# Selecting among crystals that contain indium by Fermi velocity

Which of 11 crystals that contain indium has a Fermi velocity of 4.777 ×10⁵ m/s, within 0.200 ×10⁵ m/s? The Fermi velocity is calculated with LDA in Elk, one candidate at a time. The geometries are those obtained by relaxing each crystal with r2SCAN. The mean atomic mass of each candidate is already known and is listed below.

```
candidate,structure,mean atomic mass (u)
InAs,rock salt,94.9
InCuAgIr,Pmmm,119.6
In2Pb,antifluorite,145.6
Ca3In,Fm-3m,58.8
In2Pt,antifluorite,141.6
InBSb2,R3m,92.3
InC,wurtzite,63.4
GaInAs2,R-3m,83.6
In2Ge,antifluorite,100.8
InAs,NiAs type,94.9
In2BiAs,P-4m2,128.4
```

Among crystals that contain indium, a higher mean atomic mass mostly goes with a higher Fermi velocity, as earlier results show. The search uses this to pick candidates.

First comes In2Pt, whose Fermi velocity is 11.163 ×10⁵ m/s. The result is too high. With a lower mean atomic mass of 63.4 u, InC is next and gives 4.867 ×10⁵ m/s. The match is within the tolerance, so the search over crystals is complete.